Looking through crystals that contain phosphorus for a given maximum zone-centre phonon frequency without LO shift

Here we search among 13 crystals that contain phosphorus for one with a maximum zone-centre phonon frequency without LO shift of 144.03 cm⁻¹, within 10.00 cm⁻¹. Each candidate is calculated in turn with PBE+D3(BJ) in CP2K.

Earlier calculations provide the bulk modulus of every candidate. We collect them in the following table.

| candidate | structure | bulk modulus (GPa) |
|---|---|---|
| Al2PN | Pmn2_1 | 117.3 |
| Al4As3P | P-43m | 75.9 |
| Al3As2P | P3m1 | 77.1 |
| Ga4SbPN2 | I-42m | 94.2 |
| Al2AsP | Pmn2_1 | 79.6 |
| GaInAsP | R3m | 65.5 |
| In4As3P | P-43m | 56.2 |
| AlInP2 | P-4m2 | 75.8 |
| Al2PN | P-4m2 | 122.3 |
| Rb4PBr | P-6m2 | 13.2 |
| In4SbP3 | P-43m | 56.7 |
| In2AsP | P-4m2 | 52.7 |
| InP | zinc blende | 65.0 |

To choose the next candidate, we rely on a trend seen in earlier results for crystals that contain phosphorus: a higher bulk modulus mostly comes with a higher maximum zone-centre phonon frequency without LO shift. We start with GaInAsP, which gives 320.54 cm⁻¹. That is too high, so next comes a crystal with a lower bulk modulus: Rb4PBr, whose bulk modulus is 13.2 GPa. It gives 150.86 cm⁻¹. This is the crystal we were looking for, and the search ends here.